## Target formation energy: candidates among crystals that contain aluminium

Among 14 crystals that contain aluminium, we look for a formation energy of -1.191 eV/atom within 0.040 eV/atom, calculating one candidate after another with PET-MAD-S 1.6+D3(BJ) in UPET. For each candidate, the volume per atom is known from earlier calculations and is shown below.

```
candidate      structure  volume per atom (Å³)
Al3Sb2As            P3m1                26.854
AlGa2B3P6             Cm                15.563
AlGaIn2Sb4         I-42m                31.485
AlGa2SbP2           P3m1                22.748
ZnAlBS4              I-4                18.428
ScAlInN3            Imm2                10.623
Al2Ga8Sb6As3P         P1                25.656
AlGaSbAs             R3m                25.429
AlGaSe3              R3c                20.677
Al3Ga5Te8           P3m1                30.516
AlGa2Sb3            P3m1                28.630
AlGaInBP4             Cm                18.932
Sc2AlN3            P-3m1                10.130
Al2TeSe              R3m                27.911
```

Earlier results for crystals that contain aluminium show that those with a larger volume per atom mostly have a higher formation energy. This guides the choice of candidates.

The first candidate is AlGaSe3, and its formation energy comes out as -0.714 eV/atom. The result exceeds the target. We move to a smaller volume per atom and take AlGa2B3P6 (15.563 Å³), which yields -0.270 eV/atom. Against the rule of thumb, AlGa2B3P6 took the value further from the target. The volume per atom alone does not decide the outcome, and we go on. To bring the value down, the next candidate has a smaller volume per atom. This is Sc2AlN3 at 10.130 Å³, giving -2.010 eV/atom. The straight line through the last two results reaches the target at a volume per atom of about 12.687 Å³. Next is ScAlInN3, whose volume per atom of 10.623 Å³ is nearest, and the result is -1.169 eV/atom. With this, the crystal that was looked for is found.